Using PBEsol in VASP, we look for the biaxial strain in the (0001) plane at which Sr3HfTi2O9 (P-3m1) reaches a strain normal to the plane of −1.9 %, allowing a deviation of 0.2 %. It is worth keeping in mind that the runs are limited to a fixed set of settings, namely -3, -1.5, +1.5 and +3 %.

We start at −3 % and obtain 2.4 %.
Our current result is too high. We know from physics that a crystal that is stretched in a plane usually gets thinner across it. This points to −1.5 % as the next setting, and the calculation gives 1.2 %.
The linear estimate from the last two runs is about +2.4 %. The nearest available setting is +3 %, and there the value is −2.0 %.
With this value inside the tolerance, the search is complete after three runs.

Each run mentioned above appears in the table that follows, in the sequence in which it was carried out.

```
strain (%)	normal strain (%)
-3	2.4
-1.5	1.2
3	-2.0
```